This entry searches 9 films that contain chlorine for an electron affinity of 3.4 eV, allowing a deviation of 0.1 eV. Each candidate is calculated separately with r2SCAN in VASP 6.6.1.

Previous calculations have established the mean nearest-neighbour distance of all candidates. The values are collected in the table that follows.

| candidate | crystal structure | film | mean nearest-neighbour distance (Å) |
|---|---|---|---|
| LaCl3(0001) | P6_3/m | 4.4 Å | 2.8038 |
| Mg2PCl(11-20) | P-6m2 | 13.4 Å | 2.5396 |
| Cd2PCl(11-20) | P3m1 | 4.3 Å | 2.4690 |
| Rb2PdCl6(111) | Fm-3m | 17.1 Å | 2.5850 |
| CaCl2(010) | Pnnm | 9.7 Å | 2.6978 |
| Rb2CuBr2Cl2(001) | Cmce | 7.1 Å | 2.6061 |
| CsCl(001) | rock salt | 7.1 Å | 3.4240 |
| ZrBN2Cl(100) | I-4m2 | 5.9 Å | 1.7433 |
| Cs2SnCl6(110) | Fm-3m | 7.3 Å | 2.6971 |

For films that contain chlorine, previous results indicate that the electron affinity is mostly smaller where the mean nearest-neighbour distance is larger. The choice of the next candidate is based on this trend. The first calculation concerns CsCl(001), and the result is 0.6 eV. Being too low, this result points to a crystal with a smaller mean nearest-neighbour distance. The choice falls on Rb2CuBr2Cl2(001) (2.6061 Å), which yields 5.3 eV. According to a linear estimate, a mean nearest-neighbour distance of approximately 2.9367 Å should meet the target. The nearest of the remaining crystals is LaCl3(0001), whose mean nearest-neighbour distance is 2.8038 Å, and the calculation gives 3.4 eV. This value agrees with the target of 3.4 eV within the tolerance, so this crystal is the one sought.